### Finding the biaxial strain in the (110) plane for a target density in GaP (zinc blende)

This search concerns GaP (zinc blende) and its density. The target is 4.10 g/cm³, with a tolerance of 0.01 g/cm³. The setting to vary is the biaxial strain in the (110) plane, and the runs use PBEsol in the unnamed code. We can run calculations at the following settings only: -1, 0, +1 and +2 %.

We begin with a run at 0 %. This gives 4.16 g/cm³. The last value was too high. It is known that stretching a crystal usually lowers its density. We therefore try +2 %. With this setting the result is 4.04 g/cm³.

The last two runs define a straight line. That line meets the target at about +1.0 %. The next run is at the nearest available setting, +1 %, and gives 4.10 g/cm³. This is within the tolerance of the target. The search stops here.

The table below lists all runs described above, in the order in which they were made.

```
strain (%)  density (g/cm³)
0                      4.16
2                      4.04
1                      4.10
```